The goal is to find which of 9 crystals that contain indium has a c-axis lattice thermal conductivity at 300 K of 8.1 W/(m K), within 0.1 W/(m K). The c-axis lattice thermal conductivity at 300 K is calculated with PBEsol in the unnamed plane-wave code, one candidate at a time. Earlier calculations provide the Debye temperature of all candidates. These values are listed below.

| candidate | structure | elastic Debye temperature (K) |
|---|---|---|
| InCuSe2 | I-42d | 229.4 |
| AlGa2In2As5 | R3m | 288.9 |
| GaIn2Bi3 | I-4m2 | 146.6 |
| Ga4In2Sb3As3 | P3m1 | 253.9 |
| AlGaIn4N6 | P3m1 | 436.0 |
| Ga2In4As3P3 | P3m1 | 284.8 |
| AlGa2In2Sb5 | I-4m2 | 229.4 |
| Ga5InSb6 | P3m1 | 238.3 |
| In6SbAs4P | P3m1 | 229.6 |

We use a trend to guide the search. For crystals that contain indium, earlier results link a higher Debye temperature to a higher c-axis lattice thermal conductivity at 300 K in most cases.

The first crystal to be calculated is InCuSe2. It gives 7.9 W/(m K). The last result is below the target. So I looked for a higher Debye temperature. In6SbAs4P has a Debye temperature of 229.6 K and gives 7.5 W/(m K). For In6SbAs4P, the value went further from the target. This does not fit the rule of thumb. The Debye temperature alone does not decide the result. I continued the search. Since the value is too low, the search moves to a higher Debye temperature. The next candidate is Ga5InSb6, with 238.3 K. It gives 8.2 W/(m K). This crystal meets the target. No further candidates need to be checked.